Band gap of ScAlN2 (P3m1) as a function of strain along [11-20] under uniaxial stress

This section determines the strain along [11-20] under uniaxial stress at which ScAlN2 (P3m1) has a band gap of 3.068 eV, within 0.002 eV, using WC in Elk. With PBE, the crystal structures had been relaxed prior to the calculations reported here. Only the following settings are available for the runs: 0, +1.2, +2.4 and +3.6 %.

With the first setting, +1.2 %, the value is 3.060 eV. The result falls short of the target. To find which way to move, a second run is made at +2.4 %, with 3.032 eV.

At 0 %, on the opposite side, the result is 3.072 eV. Here no available setting meets the tolerance. The target of 3.068 eV falls between the results for the adjacent settings 0 % and +1.2 %. The closest result is 3.072 eV, from 0 %. On a straight line between the two, the target would lie at about +0.4 %.